The task is to find, among 10 crystals of space group P3m1 that contain carbon, a crystal whose elastic constant C11 is 123 GPa, to within 20 GPa. Each candidate is calculated in turn with MACE-MPA-0 in MACE.

We begin with what is already known. Earlier calculations provide the formation energy for every candidate, and these values are collected here.

| candidate | formation energy (eV/atom) |
|---|---|
| Si4GeC | 0.280 |
| EuZn2SeC | −0.226 |
| HfNbWC3 | −0.511 |
| Ta2V2CN3 | −0.892 |
| TiWC | −0.495 |
| HfVC | −0.482 |
| TiCrC | −0.393 |
| TiMoC | −0.517 |
| Si4Ge2SnC3 | 0.050 |
| MoSi4C5 | −0.109 |

Earlier results for crystals of space group P3m1 that contain carbon show that those with a higher formation energy mostly have a lower elastic constant C11, and this guides the choice of candidates.

For the first candidate, MoSi4C5, the elastic constant C11 is 376 GPa.

This is too high, so a crystal with a higher formation energy comes next: Si4GeC, with 0.280 eV/atom. It gives 115 GPa.

That is close enough to 123 GPa, and the search ends with this crystal.